## Finding the share of La replaced by Y that gives LaScO3 (Pnma) a chosen volume per atom

The question here is at which share of La replaced by Y the volume per atom of LaScO3 (Pnma) reaches 12.811 Å³, to within 0.050 Å³. We answer it with SevenNet-0 calculations in SevenNet. Only the settings 0, 25, 50, 75 and 100 % are available for runs.

At 25 %, the first value obtained is 13.338 Å³.

That is too high, and a single run does not show which way to go, so a second run is made at 75 %. It gives 12.833 Å³. That is close enough to the target of 12.811 Å³, and the search stops after two runs.